The aim is to find the thickness of a film with (100) faces at which La2InNi2 (P4/mbm) has a mean nearest-neighbour distance of 2.677 Å (within 0.008 Å), using PBEsol calculations carried out with the unnamed code. At 3.8, 7.5, 11.3 and 15 Å, and at no other setting, runs could be performed.

Starting at 15 Å, the calculation yields 2.698 Å. At the outermost setting the value already exceeded the target, which leaves settings on one side only. Of these, 7.5 Å is run next, with a result of 2.574 Å.

Somewhere between 7.5 Å and 15 Å the target must be reached, and a run at 11.3 Å gives 2.677 Å. Since this is within the tolerance, no further runs are needed, and the search is complete after three runs.